This section asks which share of I replaced by F gives NaI (rock salt) a band gap of 3.94 eV, within 0.06 eV. Each run is a WC calculation in FLEUR MaX-R8.1. The geometries were taken from an earlier relaxation carried out with PBEsol. Runs are only possible at the following settings: 0, 25, 50, 75 and 100 %.

The search begins at 0 %, with a result of 3.60 eV.

Next came 25 %, which gave 3.74 eV. It was chosen because the first run, made at the outermost setting, had produced a value that was too low, leaving only the settings on one side.

From a linear estimate based on the last two runs, the target lies at about 61 %. Running at 50 %, the nearest available setting, yields 4.05 eV.

The target of 3.94 eV falls in the gap between two neighbouring settings, 25 % and 50 %. Since neither result is within the tolerance, there is no setting to report. The best available is 50 %, which gives 4.05 eV, and a linear estimate between the two places the target at about 41 %.

All runs mentioned above appear in the table below, arranged in the order in which they were performed.

| share replaced (%) | band gap (eV) |
|---|---|
| 0 | 3.60 |
| 25 | 3.74 |
| 50 | 4.05 |